The aim was to find the biaxial strain in its plane at which the ionisation energy of Sn2TeSe (single layer) reached 4.35 eV, within 0.02 eV. This was answered with vdW-DF3-opt2 calculations in Quantum ESPRESSO 7.5. Before these calculations, the structures had been relaxed with HSE06. The set of settings was fixed in advance at -1, 0, +1 and +2 %, so runs could be made at these values only.

The first run, at 0 %, gave 4.48 eV. The result exceeded the target, but a single run gave no direction. A second run at −1 % gave 4.34 eV. This was within the tolerance, and the search ended after two runs. The runs, interpolated, placed an exact 4.35 eV near −0.93 %.